To find out at which share of Lu replaced by Ti the lattice parameter a of LuH2 (fluorite) equals 4.97 Å to within 0.03 Å, a series of PBEsol calculations was run in GPAW 26.7.0. Only the settings 0, 25, 50, 75 and 100 % were available for the runs.

The search begins at 25 %, where the result is 4.81 Å. Since the value is too low and a single run cannot tell which direction to move in, a second run at 75 % was needed, and it gives 4.52 Å. The previous step went the wrong way, and so the next run at 0 %, on the other side, gives 4.96 Å. This is close enough to the target of 4.97 Å, so the search ended after three runs.